### Density of YScSi2O7 (C2) as a function of biaxial strain in the (001) plane

For YScSi2O7 (C2), the density is to be brought to 3.707 g/cm³ within 0.005 g/cm³ by choosing the biaxial strain in the (001) plane. Runs use PET-OMat-S in UPET 0.3.1. The choice is restricted to -1.5, -0.75, 0, +0.75 and +1.5 %.

A first run is made at 0 %. It gives 3.653 g/cm³.

So far the result is too low. It is known that stretching a crystal usually lowers its density. The search therefore moves to −1.5 %, which gives 3.707 g/cm³.

This lies close enough to the target of 3.707 g/cm³, and the search stops after two runs.